## The density of LaOF (P4/nmm) versus the strain along [110] under uniaxial stress, and where it meets the target

The question is at which strain along [110] under uniaxial stress the density of LaOF (P4/nmm) reaches 5.97 g/cm³, within 0.01 g/cm³. I answered it with calculations using MACE-MPA-0 in MACE 0.3.16. As for the grid, it covers -3.6, -2.4, -1.2 and 0 % and nothing in between, since no other settings could be run.

A first run at 0 % yields 5.86 g/cm³.

Here the physics helps: stretching a crystal usually lowers its density. With the current value too low, the search moves to -2.4 %, giving 5.93 g/cm³.

Linearly, the last two runs point to about -3.8 %. I used -3.6 %, the nearest setting, and got 5.97 g/cm³.

At -3.6 %, with 5.97 g/cm³, the target of 5.97 g/cm³ is met. In total it took three runs.